### On the choice of biaxial strain in the (0001) plane that gives InCuO2 (P3m1) a desired mean nearest-neighbour distance

We ask what biaxial strain in the (0001) plane brings the mean nearest-neighbour distance of InCuO2 (P3m1) to 2.0855 Å, allowing a deviation of 0.0010 Å. The answer is sought through calculations with PBE in the unnamed code. It should be kept in mind that the available settings are restricted to -2.25, -1.5, -0.75 and 0 %, and no calculation can be performed between or beyond them.

Starting at -0.75 %, one obtains 2.0788 Å. It is known that stretching a crystal usually moves its atoms apart. With the current value too low, this fixes the side on which the search must continue, and the run with 0 % returned 2.0859 Å. This meets the target 2.0855 Å within the tolerance, which concludes the search after two runs. Interpolating between the runs, one would reach exactly 2.0855 Å at about -0.042 %.